Which of 16 films that contain gold had a maximum atomic spin moment of 3.85 μB, within 0.10 μB? To find out, we calculated the maximum atomic spin moment of one candidate at a time, using PBEsol in Quantum ESPRESSO.

Earlier calculations had given us the density of states near the Fermi level for each candidate. The table below lists them.

| candidate | crystal structure | film | DOS within 0.2 eV of the Fermi level (states/eV per atom) |
|---|---|---|---|
| MnAu2(110) | I4/mmm | 4.7 Å | 0.564 |
| CoAu(111) | – | 8 Å, Au at the surface | 0.399 |
| Ni3AuPd(100) | – | 7 Å, Au at the surface | 1.663 |
| Fe2CoAu(110) | Pmmm | 6.4 Å | 1.156 |
| NiAu3Pd2(11-20) | – | 8 Å, Ni at the surface | 0.898 |
| Fe2Au(111) | – | 7 Å, Fe at the surface | 1.518 |
| NiAgAu(0001) | – | 14 Å, Ni at the surface | 1.286 |
| Mn3AuPd2(010) | Cmmm | 6.0 Å | 0.594 |
| BaMnAu2(110) | P4/mmm | 9.7 Å | 0.673 |
| Co3Au(111) | Cu3Au type | 6.3 Å | 0.872 |
| MnAu4(110) | I4/m | 4.6 Å | 0.329 |
| Ni2Au3(111) | – | 12 Å, Ni at the surface | 1.486 |
| Mn2AuIr(110) | P4/mmm | 5.9 Å | 1.017 |
| TiAu2(001) | I4/mmm | 8.5 Å | 1.120 |
| NiAu(001) | C2/m | 17.1 Å | 1.264 |
| InCo2Au(100) | – | 7 Å, Co at the surface | 1.587 |

We used a trend seen in earlier results for films that contain gold: those with a higher density of states near the Fermi level mostly had a smaller maximum atomic spin moment. This guided which candidate we picked.

The first candidate was TiAu2(001), and its maximum atomic spin moment came out as 0.12 μB.

The last value was too low, so we looked for a lower density of states near the Fermi level. With 0.329 states/eV per atom, MnAu4(110) fit, and it gave 3.94 μB.

The value lay within the tolerance, so this crystal was the one, and the search was complete after two runs.